The biaxial strain in the (100) plane is varied until the in-plane stress of Al2GaP3 (I-4m2) comes to 3.811 GPa, within 0.400 GPa. The runs use LDA in GPAW 26.7.0. The search is limited to the settings -2, -1, +1 and +2 %, since runs are possible there and nowhere else.

The search starts at −2 %. The result is −3.756 GPa. So far the result is too low. It is known that more stretching needs more tensile stress. This points to +1 % as the next setting, which gives 1.819 GPa. By a linear estimate from the last two runs, the target lies at about +2.1 %. The next run uses the nearest setting, +2 %, and gives 3.574 GPa. This is within the tolerance. The search is complete.